We seek the biaxial strain in the (001) plane at which BaSn2PbO6 (P4/mmm) has a volume per atom of 14.69 Å³, within 0.03 Å³. The calculations use PBE in VASP 6.6.1. Only the following settings can be computed: -1.6, -0.8, 0, +0.8 and +1.6 %.

First run: at 0 %, the value is 14.37 Å³. The value so far is too low. We know that stretching a crystal usually gives it more volume. The next setting is therefore +1.6 %. It gives 14.69 Å³. That lies within the tolerance. The search took two runs.